### Share of Y replaced by Sc as a route to a target density in YB2 (P6/mmm)

The aim is to find the share of Y replaced by Sc at which YB2 (P6/mmm) has a density of 4.15 g/cm³, within 0.07 g/cm³. Each run is a PBEsol calculation in VASP 6.6.1. The available settings are 0, 25, 50, 75 and 100 %, and no others can be run.

Starting at 25 %, the calculation gives 4.85 g/cm³. Too high so far. To learn the direction, a second run is made at 50 %, giving 4.51 g/cm³.

A straight line through the last two runs reaches the target at about 76 %. The nearest available setting is 75 %, which gives 4.14 g/cm³. That meets the target within the tolerance, so the search finishes with three runs.